The aim is to find the biaxial strain in its plane at which the minimum direct gap of BiSbTe2Se (single layer) reaches 1.185 eV, to within 0.010 eV. This is answered with rSCAN calculations in GPAW. Each structure had already been relaxed with PBE, and these calculations were performed on the resulting geometries. Calculations can be run only at the following settings: 0, +1, +2 and +4 %.

The search begins at +4 %, where the value is 1.039 eV.

The first run was made at one end of the range of settings, and its value came out too low. Only settings on one side of it therefore remain, so +1 % was run next, giving 1.183 eV. This is within tolerance of the target, so the search ends here.